**Band gap of BaTiO3 (R3m) as a function of biaxial strain in the (0001) plane**

We look for the biaxial strain in the (0001) plane at which BaTiO3 (R3m) has a band gap of 4.69 eV. A deviation of up to 0.01 eV is accepted. Each run is a GLLB-SC calculation with GPAW 26.7.0. We did not relax the structures again here. They had already been relaxed with PBE. The list of possible settings is fixed: -3, -1.5, 0, +1.5 and +3 %. Runs at other settings are not possible.

Run 1 is at 0 % and gives 4.65 eV. Too low so far. We do not yet know which way to move, so we test +1.5 %. This gives 4.71 eV. The search ends without a match. The target, 4.69 eV, falls between the results for the neighbouring settings 0 % and +1.5 %. Both miss it by more than the tolerance. +1.5 % comes closest, at 4.71 eV. Interpolating linearly gives about +1.0 %.